Target: a band gap of 4.91 eV (tolerance 0.04 eV) for MgO (rock salt), adjusted through the pressure. Method: PBE, the unnamed code. Within this data set, the setting takes the values -2, -1, 0, 0.7, 1.5, 3, 5, 7.5 and 10 GPa only.

At 0 GPa, the first calculation yields 4.46 eV. This is below the target. A single run does not show which direction to take, so a second run was made at 3 GPa, giving 4.64 eV. A linear estimate based on the last two runs gives about 7.50 GPa. Of the available settings, 7.5 GPa is closest. It yields 4.90 eV. With 4.90 eV at 7.5 GPa, the target of 4.91 eV is reached. The search took three runs.